# Finding the biaxial strain in the (001) plane that gives MgCuSb (half-Heusler) a chosen mean nearest-neighbour distance

In this part I wanted to find out at which biaxial strain in the (001) plane the mean nearest-neighbour distance of MgCuSb (half-Heusler) reaches 2.684 Å, within 0.002 Å. To answer this I ran calculations with PET-MAD-S 1.6 in UPET. Only -1.5, -0.75, 0, +0.75 and +1.5 % could be used as settings in my runs.

The first calculation was at −1.5 %, and the result was 2.661 Å. Because stretching a crystal usually moves its atoms apart, and my value was too low, I tried −0.75 % next and obtained 2.668 Å. Using the last two runs for a linear estimate, I expected the target at roughly +0.96 %. At +0.75 %, the closest setting I had, the result was 2.684 Å. That is close enough to the target of 2.684 Å, and the search ended after three runs.